**Which of the films with (100) faces has the desired work function?**

Among 10 films with (100) faces, I looked for one with a work function of 4.41 eV (within 0.04 eV), calculating candidates one by one with PBEsol in GPAW. The table below gives the mean nearest-neighbour distance of the candidates, taken from earlier calculations.

| candidate | crystal structure | film | mean nearest-neighbour distance (Å) |
|---|---|---|---|
| TaWGe4(100) | Cmmm | 7.1 Å | 2.626 |
| CuSnO2(100) | P4/nmm | 3.8 Å | 2.000 |
| Pt2SiGe(100) | Pmma | 7.3 Å | 2.462 |
| HfSi(100) | Pnma | 10.3 Å | 2.543 |
| AlPb(100) | C2/m | 15.8 Å | 2.967 |
| Mn2Sb(100) | P4/nmm | 7.7 Å | 2.585 |
| FeB2(100) | Pnma | 9.6 Å | 1.804 |
| CoGe(100) | C2/m | 17.1 Å | 2.355 |
| Al2CoCu(100) | Pmn2_1 | 4.1 Å | 2.391 |
| LaRhSi3(100) | I4mm | 6.4 Å | 2.517 |

Earlier results for films with (100) faces show that those with a larger mean nearest-neighbour distance mostly have a smaller work function, and this is used to guide the choice of candidates.

The calculation for AlPb(100), the first candidate, gives 3.98 eV. Too low, so TaWGe4(100) was next, as its mean nearest-neighbour distance of 2.626 Å is smaller. The result was 4.39 eV. The result agrees with 4.41 eV, which identifies this crystal as the one sought.